Among 11 crystals with the half-Heusler structure, one is sought whose band gap equals 0.822 eV within 0.030 eV. Each candidate is calculated in turn with LDA in GPAW.

The following table summarizes the formation energy of the candidates, as obtained in earlier calculations.

| candidate | formation energy (eV/atom) |
|---|---|
| LiAgTe | -0.5488 |
| LiInGe | -0.2880 |
| LiAlSi | -0.2392 |
| NbCoSi | -0.7499 |
| HfNiGe | -0.8384 |
| TiPdGe | -0.6928 |
| LiGaGe | -0.3051 |
| TiNiSi | -0.8522 |
| CoWSi | -0.1854 |
| NbFeSb | -0.4970 |
| MgCuSn | -0.2286 |

Earlier results for crystals with the half-Heusler structure show that those with a higher formation energy mostly have a smaller band gap. This guides the choice of candidates.

Starting with MgCuSn, the search obtains a band gap of 0.000 eV. The result lies below the target, so the search turns to HfNiGe, whose formation energy of -0.8384 eV/atom is lower. Its calculated value is 0.638 eV. The value falls short of the target. The next choice is TiNiSi, which has a lower formation energy of -0.8522 eV/atom, and the calculation gives 0.816 eV. That result is within the tolerance, so this is the crystal that was sought.